## Tuning the lattice parameter a of SrTi2PbS6 (P4/mmm) through the pressure

We search for the pressure that gives SrTi2PbS6 (P4/mmm) a lattice parameter a of 4.6858 Å within 0.0030 Å. The lattice parameter a is calculated with PBEsol in VASP. Only the settings 0, 1, 2 and 3 GPa are available for calculation.

Run 1 is at 2 GPa and gives 4.6702 Å. The search has so far given a value that is too low. We used the fact that pressure usually shortens the lattice parameters to choose the next setting. That setting is 1 GPa. The result is 4.6875 Å. This result matches the target of 4.6858 Å within the tolerance. The search ends here, after two runs. Interpolating between the runs, the exact target of 4.6858 Å lies at about 1.10 GPa.